Which of 10 crystals that contain copper reaches an elastic constant C44 of 66 GPa, within 3 GPa? PET-OMAD-S calculations in UPET test one candidate at a time.

The volume per atom of every candidate is known from earlier calculations and listed below.

| candidate | structure | volume per atom (Å³) |
|---|---|---|
| Cu2AgSn | P-6m2 | 17.28 |
| TiGaCu2 | Heusler | 13.10 |
| CuAgHgSiSe4 | I-4 | 23.48 |
| CuAg | P4/mmm | 14.02 |
| TlCu2Se2 | I4/mmm | 20.12 |
| Cu2AgPt | P4/mmm | 13.53 |
| TaCu2Ir | P4/mmm | 13.70 |
| AlCuTe2 | I-42d | 26.98 |
| Cs2CuAsBr6 | P4/mmm | 29.73 |
| CuW | P4/nmm | 13.86 |

Among crystals that contain copper, those whose volume per atom is larger have mostly shown a lower elastic constant C44 in earlier results. The search uses this as a guide.

First up is AlCuTe2, at 30 GPa.

Since the result falls short of the target, the next candidate is chosen with a smaller volume per atom. This is TlCu2Se2, with a volume per atom of 20.12 Å³, and its calculation yields 17 GPa.

TlCu2Se2 breaks the rule of thumb and moves away from the target. Since volume per atom is not all that counts, the search goes on. To go up, the next choice is TiGaCu2, whose volume per atom of 13.10 Å³ is smaller. It gives 78 GPa.

From the last two results, a straight line points to a volume per atom near 14.48 Å³. CuAg is nearest among those left, with 14.02 Å³, and gives 68 GPa.

This is the crystal that was wanted, and the search ends.